The aim was to find the pressure for which HgSe (zinc blende) has a density of 8.39 g/cm³, to a tolerance of 0.02 g/cm³. Calculations were carried out with Stillinger-Weber in LAMMPS 22 Jul 2025. Runs are available at 0, 0.5, 1 and 2 GPa and at no other settings.

At 0 GPa, the initial run gave a value of 8.25 g/cm³. The next setting, 0.5 GPa, was selected on physical grounds: the value so far was too low, and pressure raises the density. This run gave 8.32 g/cm³.

The last two results, joined by a straight line, point to about 1.00 GPa. A calculation at the nearest available setting, 1 GPa, gave 8.40 g/cm³. With this value inside the tolerance, the search was concluded.